# Finding the pressure at which ZnCu (CsCl type) reaches a target mean nearest-neighbour distance

The mean nearest-neighbour distance of ZnCu (CsCl type) should come to 2.48 Å, within 0.01 Å. Calculations in GPAW 26.7.0 with PBEsol show at which pressure this happens. Runs are possible only at 0, 4, 8 and 12 GPa.

The first run, at 12 GPa, gives 2.46 Å. With the value too low, the search turns to 8 GPa, because pressure usually brings the atoms closer together. The run gives 2.48 Å. With this result inside the tolerance, the search ends. It takes two runs in all.